**Search over biaxial strain in the (0001) plane for a target minimum direct gap in MgZnO2 (R-3m)**

At which biaxial strain in the (0001) plane does the minimum direct gap of MgZnO2 (R-3m) come to 2.71 eV, within 0.01 eV? The question was answered with revPBE calculations carried out in GPAW 26.7.0. Runs are available at -2.4, -1.6, -0.8 and 0 % and at no other settings, which means the setting in question can only be one of these.

The initial run is made at 0 % and gives 2.65 eV. The first run sat at one end of the available settings, and its value came out too low. That left settings on one side only, so the search moved to -0.8 %, which gave 2.71 eV. Since the value is within the tolerance, the search ends at this run, having used two runs in total.